Tuning the density of SiC (zinc blende) by share of Si replaced by Ge

The density of SiC (zinc blende) is to reach 4.996 g/cm³, within 0.100 g/cm³, by a suitable choice of share of Si replaced by Ge. Calculations with MACE-MPA-0+D3(BJ) in MACE find it. Runs are possible only at 0, 25, 50, 75 and 100 %.

A first run at 50 % yields 4.626 g/cm³. Too low. A single run does not tell the direction, so we try 0 % as well and get 3.222 g/cm³. The last step went the wrong way, so the next run is at 75 %, on the other side. It gives 5.225 g/cm³. Result: no setting found. The neighbours 50 % and 75 % bracket 4.996 g/cm³, both outside the tolerance, and 75 % comes closer, at 5.225 g/cm³. Interpolating linearly, 4.996 g/cm³ would be reached at about 65 %.